We look for the biaxial strain in the (001) plane at which Pt (fcc) has a Fermi velocity of 4.310 ×10⁵ m/s, within 0.004 ×10⁵ m/s, and run revTPSS calculations in VASP to find it. We relax the crystal structures with PBEsol before these calculations. The workflow accepts only -0.8, 0, +0.8 and +1.6 % as settings, so the answer has to come from this list.

The first run, at +1.6 %, gives 4.285 ×10⁵ m/s. We begin at the edge of the range and get a value that is too low. This leaves one direction open, so we continue with +0.8 % and obtain 4.313 ×10⁵ m/s. The result falls within the tolerance, and we stop after two runs.